Using PBEsol in VASP 6.6.1, we determined the pressure required for the volume per atom of HfTiO2 (R-3m) to equal 10.03 Å³ within 0.03 Å³. Runs are available at 0, 5, 10 and 15 GPa and at no other settings.

An initial calculation at 0 GPa returned 10.46 Å³. The next setting, 10 GPa, was selected on physical grounds: the value so far was too high, and pressure lowers the volume per atom. This run gave 10.05 Å³. With this value inside the tolerance, the search was concluded.